## Identifying a crystal with a given minimum direct gap among crystals that contain oxygen

The aim was to find, among 13 crystals that contain oxygen, a crystal whose minimum direct gap equals 3.7 eV to within 0.1 eV. Each candidate was calculated in turn using PBE+D2 in Quantum ESPRESSO 7.5. All calculations were carried out on structures relaxed beforehand with PBEsol.

For each candidate the mean atomic mass is already available, and the values are listed below.

```
candidate,structure,mean atomic mass (u)
CoAgO2,P6_3/mmc,49.7
SiO2,rutile,20.0
Al2GaInO6,P-3m1,33.5
SnO2,P3_221,50.2
MgZnO2,Cm,30.4
ZrTi2SnO8,I-4,36.1
Nb2O5,I4/mmm,38.0
MgTiO3,R-3,24.0
MgZnO2,Pmc2_1,30.4
NbInO4,P2/c,45.3
V2ZnO6,C2,29.3
ScNbO4,P2/c,33.6
Zn3CdO4,P3m1,46.6
```

Earlier data for crystals that contain oxygen suggest that the mean atomic mass and the minimum direct gap vary in opposite directions: where the mean atomic mass is higher, the minimum direct gap is mostly smaller. The choice of candidates followed this pattern. We began with SiO2, for which the minimum direct gap was calculated to be 5.4 eV. The result lies above the target. The next candidate, MgZnO2 (Cm), has a higher mean atomic mass (30.4 u) and gave 2.1 eV. Fitting a straight line to the last two results suggests a mean atomic mass of roughly 25.4 u. MgTiO3, at 24.0 u, is the closest of the candidates left and gave 3.7 eV. As the value lies within the tolerance, this is the crystal sought, found after three runs.